**Target mean nearest-neighbour distance: a search over crystals that contain mercury**

Among 13 crystals that contain mercury, which reaches a mean nearest-neighbour distance of 2.635 Å to within 0.020 Å? Calculations with VASP 6.6.1 at the PBE level, one crystal at a time, decide it. Each candidate with its known mean atomic mass:

```
candidate,mean atomic mass (u)
Cd5HgTe6 (P3m1),127.35
CuHg (CsCl type),132.07
Zn2HgS3 (P6_3mc),71.25
GdTlHg (P6_3/mmc),187.41
CdHgAsCl (P3m1),105.84
MnHgSe2 (R3m),103.37
RbHgF3 (cubic perovskite),68.61
ZnHg5Se5S (Pm),124.60
In2Hg3Pt3 (Pm),177.08
GdAlHg (P6_3/mmc),128.27
Cd4Hg4TeSe4S3 (Imm2),111.98
ZnHg2S3 (P3m1),93.79
Zn3HgSe2S2 (Cm),77.35
```

Earlier results for crystals that contain mercury show that those with a higher mean atomic mass mostly have a larger mean nearest-neighbour distance, which guides the choice.

The first candidate is MnHgSe2, with a mean nearest-neighbour distance of 2.585 Å.

Below the target, hence Cd4Hg4TeSe4S3 next, whose mean atomic mass of 111.98 u is higher. Result: 2.632 Å.

This lies close enough to the target of 2.635 Å, which makes this crystal the answer.